The goal is a maximum zone-centre phonon frequency without LO shift of 716.33 cm⁻¹, within 20.00 cm⁻¹, among 13 crystals that contain calcium. We calculate candidates one by one with SevenNet-l3i5 in SevenNet 0.13.0.

We start from the mean nearest-neighbour distance of each candidate, which earlier calculations provide. These values appear in the table below.

| candidate | structure | mean nearest-neighbour distance (Å) |
|---|---|---|
| CaHf2PbO6 | Pmm2 | 2.1258 |
| CaSn2PbO6 | Pmm2 | 2.1405 |
| Ca6GeSnO2 | P4/mmm | 2.5943 |
| Ca2Nb2O7 | Cmc2_1 | 2.0065 |
| Ca2In2O5 | C2/c | 2.1708 |
| Ca3MgO4 | P4/mmm | 2.2592 |
| SrCaRu2O6 | Imm2 | 2.0838 |
| Ca3MgO | Pm-3m | 2.7233 |
| CaZnCdO3 | P3m1 | 2.1143 |
| SrCaHf2O6 | Amm2 | 2.1555 |
| CaZr2SnS6 | P4/mmm | 2.6898 |
| Ca2TiMnO6 | Fm-3m | 2.0620 |
| SrCaPb2O6 | P4/mmm | 2.3111 |

Earlier results for crystals that contain calcium show that those with a larger mean nearest-neighbour distance mostly have a lower maximum zone-centre phonon frequency without LO shift. We use this to guide the choice.

Our first calculation, for CaHf2PbO6, yields 743.33 cm⁻¹. This is too high, so we move to a crystal with a larger mean nearest-neighbour distance: SrCaHf2O6, with 2.1555 Å. It gives 757.13 cm⁻¹. The result for SrCaHf2O6 runs against the rule of thumb, so other factors besides the mean nearest-neighbour distance play a part. We need a lower result, so we take Ca2In2O5, with a larger mean nearest-neighbour distance of 2.1708 Å. The calculation gives 723.86 cm⁻¹. This is the crystal we look for, and no further candidates are needed.